**Finding the strain along [100] under uniaxial stress at which AlGa6InN8 (Cm) reaches a target band gap**

Target: a band gap of 2.07 eV ± 0.02 eV for AlGa6InN8 (Cm). Runs with LAK in VASP 6.6.1 vary the strain along [100] under uniaxial stress until the target is met. The crystal structures come from an earlier relaxation with PBEsol. Runs are possible only at -3, -1.5, 0, +1.5 and +3 %.

At +1.5 %, the first result is 2.19 eV. That is too high. One run does not show which way to go, so a second run follows at +3 %. It gives 2.07 eV. This lies within the tolerance, so the search ends after two runs.